Calculations at the PBE level in GPAW 26.7.0 are used here to find at which strain along [0001] under uniaxial stress the volume per atom of SiC (P6_3mc) equals 10.41 Å³, within 0.01 Å³. Runs are possible only at the following settings: -2.4, -1.6, -0.8 and 0 %.

Starting at 0 %, the calculation gives 10.55 Å³.

At present the value is too high. Physics tells us that stretching a crystal usually gives it more volume, so −1.6 % comes next. Its result is 10.41 Å³. That is close enough to 10.41 Å³, and the search stops after two runs.